To find which of 11 crystals that contain iron reaches a formation energy of -1.4182 eV/atom within 0.0600 eV/atom, the candidates are calculated one after another with Quantum ESPRESSO 7.5 at the PBEsol level. As a starting point, the mean nearest-neighbour distance of every candidate is available from earlier calculations, and these values are given in the following table.

| candidate | structure | mean nearest-neighbour distance (Å) |
|---|---|---|
| MnFe2Co | P3m1 | 2.38 |
| MnFeNi9Pt | P3m1 | 2.46 |
| FeCuCl4 | Cmmm | 2.35 |
| YFe5 | P6/mmm | 2.48 |
| Fe5Co6CuPt2 | P4mm | 2.43 |
| Mn3FeF8 | P2/m | 2.05 |
| FeCo | R-3m | 2.48 |
| FeSb2 | Pnnm | 2.53 |
| In3Fe | P4_2/mnm | 2.59 |
| FeNi2MoP2 | Amm2 | 2.24 |
| Fe3Co3Ni2 | Pmmm | 2.45 |

The choice of candidates was guided by earlier results for crystals that contain iron, in which a larger mean nearest-neighbour distance is mostly accompanied by a higher formation energy.

Beginning with FeSb2, one obtains a formation energy of -0.0740 eV/atom. Too high a result leads next to FeNi2MoP2, whose mean nearest-neighbour distance of 2.24 Å is smaller, and the calculation gives -0.5851 eV/atom. As the result exceeds the target, the search turns to a crystal with a smaller mean nearest-neighbour distance, namely Mn3FeF8 (2.05 Å), and obtains -2.1725 eV/atom. Taken together, the results obtained so far and the rule that guided the search place the desired crystal at a mean nearest-neighbour distance between 2.05 Å and 2.24 Å, yet none of the untried candidates falls within that window. The closest value came from Mn3FeF8, at -2.1725 eV/atom.